Finding the strain along [010] under uniaxial stress that gives TaNb2VO10 (Pm) a chosen volume per atom

Our task is to find the strain along [010] under uniaxial stress at which TaNb2VO10 (Pm) has a volume per atom of 13.706 Å³, within 0.010 Å³. Calculations with PBE, run in CP2K, will answer it. Only the settings -2.4, -1.2, 0, +1.2 and +2.4 % are open to calculation, and no values in between can be tried.

Our first calculation is made at 0 %. It gives 13.818 Å³.

So far the value is too high. Physics gives a clear hint here: stretching a crystal usually gives it more volume. Following that hint, we move to −2.4 % and obtain 13.700 Å³.

This result lies within the tolerance, which completes the search.

Interpolation between the runs places exactly 13.706 Å³ at about −2.28 %.